The task is to find, among 13 crystals that contain gallium, one with a band gap of 0.701 eV, to within 0.080 eV. Each candidate is calculated separately with r2SCAN in VASP. The crystal structures were relaxed beforehand with PBEsol, a different method from the one used for the values here. The mean atomic mass of each candidate is already known and is listed in the table below.

| candidate | mean atomic mass (u) |
|---|---|
| YGaFe3Bi (P-6m2) | 89 |
| GaFe3P (Pm-3m) | 54 |
| Ga5AsP4 (R3m) | 55 |
| Ga3SbAsP (Imm2) | 73 |
| Al2GaInS6 (Cm) | 43 |
| Ga2B2PN3 (Amm2) | 29 |
| AlGa2AsP2 (I-4m2) | 51 |
| Al2GaInSe6 (P-3m1) | 71 |
| Al3Ga2BN6 (Cm) | 26 |
| Be4GaRe (F-43m) | 49 |
| GaTlAsP (P3m1) | 95 |
| GaMo2C (P6_3/mmc) | 68 |
| GaInAsP (P3m1) | 73 |

To choose among the candidates, we use what earlier results for crystals that contain gallium show: a higher mean atomic mass mostly comes with a smaller band gap.

The search starts with Ga5AsP4, which gives 1.606 eV.

Because this is too high, we try Ga3SbAsP, which has a higher mean atomic mass (73 u), and obtain 0.691 eV.

With this result the search is complete, and this is the crystal that was looked for.